This search looks for a crystal with a mean nearest-neighbour distance of 1.81 Å, within 0.03 Å, among 15 crystals of space group C2/m. Each candidate is calculated separately with LAK as implemented in VASP 6.6.1. Known values of the mean atomic mass are available for all candidates and are given in the following table.

| candidate | mean atomic mass (u) |
|---|---|
| ZnPb2O3 | 88 |
| VWSi4 | 58 |
| Nb6C5 | 56 |
| HfTa4C5 | 96 |
| Al5InN6 | 28 |
| TaNbRe2 | 162 |
| Ba2BiSbO6 | 70 |
| SiGe3O8 | 31 |
| NbAs2 | 81 |
| Ca2BiSbO6 | 51 |
| Hf2SiGeO8 | 49 |
| Mg2Bi2O7 | 53 |
| ZnGe2O3 | 43 |
| Sc2Si2O7 | 23 |
| NbAlO4 | 31 |

Earlier results show that for crystals of space group C2/m the mean nearest-neighbour distance is mostly larger when the mean atomic mass is higher. The choice of candidates follows this trend.

1. Hf2SiGeO8 is calculated first. Its mean nearest-neighbour distance is 1.87 Å.
2. As the result lies above the target, SiGe3O8 is chosen next for its lower mean atomic mass of 31 u. It yields 1.83 Å.

With this result the target of 1.81 Å is met within the tolerance, and the search among the crystals ends here.